The task is to find, among 9 films that contain silicon, one whose minimum direct gap equals 2.8 eV within 0.1 eV. Calculations with PBE in VASP are done one candidate at a time.

We begin with known results. Earlier calculations provide the mean nearest-neighbour distance of each candidate, as listed below.

| candidate | crystal structure | film | mean nearest-neighbour distance (Å) |
|---|---|---|---|
| LaNbSi2O8(100) | I-4m2 | 10.4 Å | 1.74 |
| BaSiN2(001) | Cmce | 3.8 Å | 1.90 |
| TiSiO4(100) | Cmmm | 9.5 Å | 1.79 |
| MgSiSb2(010) | Pna2_1 | 4.5 Å | 2.59 |
| Cd2SiO4(010) | Pbam | 9.7 Å | 1.93 |
| Si3GeO8(010) | Immm | 9.1 Å | 1.76 |
| SiGeO4(010) | Cmmm | 12.4 Å | 1.81 |
| SiSnC2(110) | I-42d | 10.1 Å | 1.94 |
| Si5S2O8(0001) | – | 9 Å, S at the surface | 1.67 |

Earlier results for films that contain silicon show a pattern. Those with a larger mean nearest-neighbour distance mostly have a smaller minimum direct gap. This guides the choice of candidates.

The starting candidate is SiSnC2(110). The value obtained is 0.7 eV.

The result lies below the target. We therefore turn to a crystal with a smaller mean nearest-neighbour distance: LaNbSi2O8(100), at 1.74 Å. Its value is 2.4 eV.

A linear estimate from the last two results points to a mean nearest-neighbour distance near 1.69 Å. The closest candidate left is Si5S2O8(0001), with 1.67 Å. Its value is 2.9 eV.

This is the crystal we were looking for.